For ZrO2 (fluorite), find the pressure at which the minimum direct gap comes to 4.39 eV within 0.01 eV. Each run is a calculation with r2SCAN+rVV10 in VASP. The setting must be one of 0, 3, 6 and 9 GPa, as no other runs are possible.

At 3 GPa, the first run gives 4.31 eV.

The result lies below the target. To find the direction, a second run is made at 9 GPa: 4.39 eV. That result is close enough to the target of 4.39 eV, and the search stops after two runs.